## How the biaxial strain in its plane can be chosen to give SbAsTe2S (single layer) a set film height

For SbAsTe2S (single layer), we look for the biaxial strain in its plane that brings the film height to 6.976 Å, allowing a deviation of 0.020 Å, and we do so by running PBEsol calculations in VASP. The only settings at which we can run the calculation are -1.5, 0, +1.5 and +3 %.

At +3 %, the first calculation gives a value of 6.672 Å. The first run was made at one end of the range of settings, and its value came out too low. Only settings on one side of it are left to try, so we turn next to +1.5 %, which gives 6.777 Å.

If we draw a straight line through the last two results, it meets the target at roughly -1.3 %. We therefore run at -1.5 %, the closest setting available, and obtain 6.983 Å. Since this is within the tolerance of the target, the search ends at this point.